Crystals that contain selenium: locating a crystal with a prescribed density

We searched 9 crystals that contain selenium for a crystal whose density equals 7.677 g/cm³ to within 0.090 g/cm³, calculating one candidate at a time with PBE+D3(BJ) in VASP.

The mean atomic mass was already known for every candidate and is listed below.

<table>
<tr><th>candidate</th><th>structure</th><th>mean atomic mass (u)</th></tr>
<tr><td>Mo2Se3S</td><td>P2_1/m</td><td>77</td></tr>
<tr><td>AlAuSeO</td><td>Pmm2</td><td>80</td></tr>
<tr><td>Mo4SeS7</td><td>Pm</td><td>57</td></tr>
<tr><td>TiTeSe</td><td>P6_3mc</td><td>85</td></tr>
<tr><td>Mo2Se3S</td><td>C2/m</td><td>77</td></tr>
<tr><td>Ta2PdSe4S2</td><td>Cm</td><td>94</td></tr>
<tr><td>ReWSe4</td><td>P-6m2</td><td>114</td></tr>
<tr><td>ZrSn4Se10</td><td>P-3m1</td><td>90</td></tr>
<tr><td>AlGa2InSe4</td><td>P3m1</td><td>75</td></tr>
</table>

Among crystals that contain selenium, earlier results showed that the density was mostly higher where the mean atomic mass was higher, and candidates were chosen accordingly. The first candidate was Mo2Se3S (C2/m), for which the density came out as 6.657 g/cm³. The result was too low, so a crystal with a higher mean atomic mass was chosen next: ZrSn4Se10, with a mean atomic mass of 90 u. It gave 5.913 g/cm³. The result of ZrSn4Se10 did not follow the expected trend and moved away from the target. This indicated that the mean atomic mass did not account for everything, and the search proceeded. The next candidate, ReWSe4, was chosen for its higher mean atomic mass of 114 u, because the previous value was too low. It gave 9.709 g/cm³. Since the value exceeded the target, the next candidate had a lower mean atomic mass. This was Ta2PdSe4S2 (94 u), which gave 7.670 g/cm³. This matched the target of 7.677 g/cm³ within the tolerance, so this crystal was the one being looked for.